Let us find the biaxial strain in the (001) plane at which Ta (P4_2/mnm) reaches an in-plane stress of -1.9 GPa, to within 0.2 GPa. We try settings one at a time, calculating each with SevenNet 0.13.0 at the SevenNet-0 level. Keep in mind that results can be obtained for -1, -0.5, +0.5 and +1 % only, so those are the settings we can check.

Run one is at +1 % and yields 1.8 GPa.

With the result too high, we use a piece of physics: more stretching needs more tensile stress. That puts the next setting at -0.5 %, and the calculation gives -1.0 GPa.

The last two runs define a straight line that meets the target at around -0.98 %. At -1 %, the closest setting, we get -2.0 GPa.

This meets the target of -1.9 GPa within the tolerance, which took three runs in all.